This entry searches 11 crystals of four elements for an effective electron mass of 0.325 mₑ. A deviation of 0.050 mₑ is accepted. Each candidate is calculated in turn with r2SCAN in GPAW. Before these calculations, all structures were relaxed with PBEsol. The table below lists one value per candidate. That value is the minimum direct gap, taken from earlier calculations.

| candidate | minimum direct gap (eV) |
|---|---|
| KLaHf2O6 (Amm2) | 4.35 |
| AlGa2InSb4 (Pm) | 0.69 |
| Na2Zn2SeC (P4mm) | 1.01 |
| Al2GaInN4 (I-4) | 2.61 |
| Lu2AlGaO6 (R3) | 4.21 |
| YAlGa2O6 (R3) | 4.15 |
| CaMgC2O6 (R-3) | 6.17 |
| Sr2NiTeO6 (C2/m) | 1.66 |
| LiGaSiO4 (C2/m) | 4.30 |
| MgZn2TeS2 (P3m1) | 1.01 |
| CsLiSnN2 (P-4m2) | 1.17 |

The choice of candidate follows a rule for crystals of four elements. In earlier results, a larger minimum direct gap mostly came with a larger effective electron mass.

1. The search starts with Lu2AlGaO6. The result is 0.414 mₑ.
2. This is above the target. The next candidate should have a smaller minimum direct gap. The choice is YAlGa2O6 (4.15 eV), which gives 0.357 mₑ.

This crystal is the one that was looked for.